# Adjusting pressure to reach a target density in Ni2PtSi2Ge (Pmm2)

Target for this search: a density of 9.74 g/cm³ for Ni2PtSi2Ge (Pmm2), within 0.08 g/cm³, set by choosing the pressure. The runs are done with PBE in CP2K. We can run the calculations at 0, 4, 8 and 16 GPa, and at no other settings.

A first run at 4 GPa comes out at 9.29 g/cm³. So far the result is too low. It is known that pressure raises the density. Following this, the search moves to 8 GPa and obtains 9.50 g/cm³. From the last two runs, a straight line puts the target at about 12.6 GPa. Closest to that is 16 GPa, with a result of 9.88 g/cm³. Neither 8 GPa nor 16 GPa is close enough, although these neighbouring settings give results on either side of 9.74 g/cm³. Of the two, 16 GPa is closer, at 9.88 g/cm³. A linear estimate between them reaches the target at roughly 13.1 GPa.